**Identifying a crystal with a required ionisation energy among films with (010) faces**

We sought, among 13 films with (010) faces, a crystal with an ionisation energy of 5.448 eV, within 0.100 eV. The ionisation energy was calculated for one candidate at a time with r2SCAN+D3(BJ) in VASP 6.6.1. All calculations used structures that had been relaxed beforehand with r2SCAN. Earlier calculations provide the band gap for every candidate. These values are collected in the following table.

| candidate | crystal structure | film | band gap (eV) |
|---|---|---|---|
| SiGe3(010) | Imm2 | 6.5 Å, H-capped | 1.13 |
| Al5SbAs3P(010) | Cm | 6.1 Å | 0.48 |
| Ga3AlN4(010) | Cm | 7.9 Å | 2.33 |
| AlIn2P3(010) | Cc | 3.5 Å | 2.56 |
| AlIn2Sb2As(010) | Imm2 | 19.8 Å | 0.68 |
| Al3GaIn2As3P3(010) | Cm | 18.2 Å | 1.45 |
| Al3SbPN(010) | Cm | 5.4 Å | 0.65 |
| CaCl2(010) | Pnnm | 9.7 Å | 5.93 |
| GaIn2SbAs2(010) | Imm2 | 6.4 Å | 0.48 |
| BiSeI(010) | Pnma | 6.3 Å | 1.64 |
| KClO3(010) | P2_1/m | 11.2 Å | 5.76 |
| NaHO(010) | P2_1/m | 5.1 Å | 3.09 |
| Na3BiO4(010) | P2/c | 13.4 Å | 1.45 |

Previous results for films with (010) faces show a general tendency for the ionisation energy to be higher when the band gap is larger, and candidates were chosen with this in mind.

The calculation for Ga3AlN4(010), the first candidate, gives 5.942 eV. As the result exceeds the target, we turned to Al3GaIn2As3P3(010), whose band gap is smaller (1.45 eV). The calculated value is 5.487 eV. This crystal meets the requirement, and no further candidates were examined.